The in-plane stress of Na2TiMoO6 (R3) as a function of biaxial strain in the (0001) plane: locating a target value

The aim here is to find the biaxial strain in the (0001) plane at which the in-plane stress of Na2TiMoO6 (R3) comes to 4.34 GPa, within 0.90 GPa. Each step is an LDA calculation run in CP2K. Calculations are available only at -3, -1.5, +1.5 and +3 %, so the answer has to be one of these settings.

The search opens with a run at -3 %, which gives -9.71 GPa. Because more stretching needs more tensile stress and the current value is too low, the search moves to -1.5 %. The result there is -4.64 GPa. Drawing a straight line through the last two results, we expect the target near +1.2 %. We therefore run at +1.5 %, the closest available setting, and obtain 4.16 GPa. That is close enough to 4.34 GPa, and the search stops after three runs.